Strain normal to the plane of HfSiC2 (R3m) as a function of biaxial strain in the (0001) plane

The biaxial strain in the (0001) plane at which the strain normal to the plane of HfSiC2 (R3m) reaches 1.557 %, within 0.200 %, is sought by calculations with SevenNet-l3i5+D3(BJ) in SevenNet 0.13.0. Only the settings -3, -1.5, +1.5 and +3 % are available for runs.

At +3 %, a value of -1.925 % is obtained in the first run. Because a crystal that is stretched in a plane usually gets thinner across it, and the value so far is too low, the search was moved to -1.5 %. A value of 0.842 % was found. From a straight line through the two most recent results, the target is expected near -2.7 %. At -3 %, the closest available setting, 1.668 % is obtained. The target of 1.557 % is thereby met within the tolerance. No further runs are needed.